Screening crystals that contain lithium for a target formation energy

To find a crystal among 12 crystals that contain lithium whose formation energy equals -1.542 eV/atom within 0.070 eV/atom, we calculated the formation energy candidate by candidate using PBEsol in the unnamed code. The table below lists the volume per atom of each candidate, as known from earlier calculations.

```
candidate    structure  volume per atom (Å³)
LiCoIrSi         F-43m                  11.0
LiNbCoO4        P4_322                  10.7
Li3BiTe3           R3c                  27.3
LiCSN              R3m                  20.4
Li2TaNbO6          R-3                  10.6
LiNiSO            P3m1                  11.1
Li2YSbSe4         P2/m                  22.4
LiOsSi2O6        Fm-3m                  10.7
CaLiPb           P-6m2                  25.1
Li2YSbTeSe3         Pm                  23.7
LiNbF3        P6_3/mmc                  17.4
Li4ZrCO6            C2                  10.8
```

The choice of candidates was guided by earlier results for crystals that contain lithium, in which a larger volume per atom mostly goes together with a higher formation energy.

The search started with LiCoIrSi, whose formation energy comes out as -0.580 eV/atom.

The value exceeds the target, and we therefore selected Li2TaNbO6, whose volume per atom of 10.6 Å³ is smaller. Its calculation gives -2.678 eV/atom.

This is below the target, so we turned to a crystal with a larger volume per atom, namely Li4ZrCO6 (10.8 Å³), which gives -2.228 eV/atom.

The search does not yield a crystal with the desired properties. On the basis of the results already in hand and the rule that directed the choice of candidates, such a crystal would have a volume per atom from 10.8 Å³ to 11.0 Å³, but none of the untried candidates lies in this range. The nearest approach to it came from Li4ZrCO6, with -2.228 eV/atom.